Screening films that contain sulfur for a target work function

The aim is to find, among 10 films that contain sulfur, one with a work function of 4.5 eV within 0.1 eV. Candidates are calculated one by one using PBEsol in GPAW 26.7.0. The candidates and their mean nearest-neighbour distance, as found in earlier calculations, are as follows.

| candidate | crystal structure | film | mean nearest-neighbour distance (Å) |
|---|---|---|---|
| CuSbS2(100) | Pmn2_1 | 7.7 Å | 2.368 |
| Pb3SeS2(11-20) | P-3m1 | 6.3 Å | 2.871 |
| PbS(110) | rock salt | 10.4 Å | 2.828 |
| Pb6SeS5(010) | C2/m | 18.9 Å | 2.835 |
| CuAgAs2S2(100) | Pmn2_1 | 7.6 Å | 2.279 |
| MgHgS2(110) | – | 11 Å, Hg at the surface | 2.614 |
| NbS(11-20) | WC type | 8.2 Å | 2.462 |
| AuS(10-10) | wurtzite | 9.9 Å | 2.365 |
| Ta2S5(010) | Pmmn | 21.9 Å | 2.266 |
| InS(010) | Pnnm | 5.3 Å | 2.634 |

Among films that contain sulfur, a larger mean nearest-neighbour distance has mostly gone with a smaller work function in earlier results. The search uses this to decide which candidate to try. The search starts with MgHgS2(110). Its work function comes out at 4.9 eV. Too high. The next choice is Pb6SeS5(010), whose mean nearest-neighbour distance of 2.835 Å is larger, and it yields 4.2 eV. The last result is short of the target, so the search moves to InS(010), which has a smaller mean nearest-neighbour distance (2.634 Å). It returns 4.5 eV. This is the crystal the search was looking for, so it ends here.